Using PBE+D3(BJ) in VASP, the minimum direct gap of 10 sheets that contain gallium is calculated one candidate at a time until one lies within 0.06 eV of 0.93 eV. Values of the mean nearest-neighbour distance for all candidates were available from earlier calculations and are collected below.

```
candidate                            form  mean nearest-neighbour distance (Å)
GaTe        turned 180°, Te over a hollow                                 2.56
GaInSe2           turned 180°, Se over Se                                 2.57
GaInSeS              parallel, Se over Ga                                 2.51
Ga2TeSe              parallel, Te over Se                                 2.51
GaSbTeSe2                        2 layers                                 2.76
AlGaO3                       single layer                                 1.83
ScGaO3                       single layer                                 1.90
Ga3InSe4                     single layer                                 2.49
GaInTe2           turned 180°, Te over In                                 2.70
Ga2BiSbTe6                       2 layers                                 2.70
```

The choice is guided by earlier results for sheets that contain gallium, in which a larger mean nearest-neighbour distance mostly coincides with a smaller minimum direct gap. The first candidate is GaInSeS, with a minimum direct gap of 1.13 eV. This is too high, so a crystal with a larger mean nearest-neighbour distance is next: GaInSe2, with a mean nearest-neighbour distance of 2.57 Å. It gives 1.28 eV. The result for GaInSe2 moved away from the target, against the rule of thumb, so the mean nearest-neighbour distance is not all that counts. The search continues. Being above the target, this calls for a larger mean nearest-neighbour distance. GaSbTeSe2, at 2.76 Å, gives 0.54 eV. The value is too low, so we turn to GaInTe2, whose mean nearest-neighbour distance is smaller at 2.70 Å. Its result is 0.94 eV. With a result inside the tolerance, this is the crystal sought, found after four runs.